### Looking through crystals that contain sulfur for the right transverse speed of sound

My goal was to find, among 15 crystals that contain sulfur, one whose transverse speed of sound comes to 2.329 km/s within 0.070 km/s. I ran LDA calculations in VASP 6.6.1 for one candidate at a time.

I already had the volume per atom of every candidate from previous calculations, listed below.

```
candidate	volume per atom (Å³)
BaNbSO2 (P4/mmm)	16.3
Al2CS (P3m1)	15.1
Cd4Te3S (Pmm2)	30.6
Na2S (antifluorite)	21.6
SrGeS3 (cubic perovskite)	21.1
ZnAl2Se2S2 (Cmm2)	21.2
Sc2ZnSe2S2 (Cmm2)	24.4
Mg2SeS (R3m)	23.6
BaS (rock salt)	31.3
Cd4TeSe2S (Pm)	27.8
CdHgS2 (P-4m2)	24.4
NaMoS3 (cubic perovskite)	20.2
Zn4TeSe2S (Amm2)	22.2
SnS (rock salt)	23.1
LiBS2 (P3m1)	14.3
```

The choice was guided by earlier results on crystals that contain sulfur: those with a larger volume per atom mostly have a lower transverse speed of sound. For NaMoS3, my first calculation, I got 3.007 km/s. That was too high. I tried Sc2ZnSe2S2 next, with a volume per atom of 24.4 Å³, which is larger, and found 1.606 km/s. A straight line through the last two results puts the target at a volume per atom of about 22.2 Å³. Of the crystals left, Zn4TeSe2S comes nearest (22.2 Å³), and it gave 2.363 km/s. So this one fits, and I did not need to look further.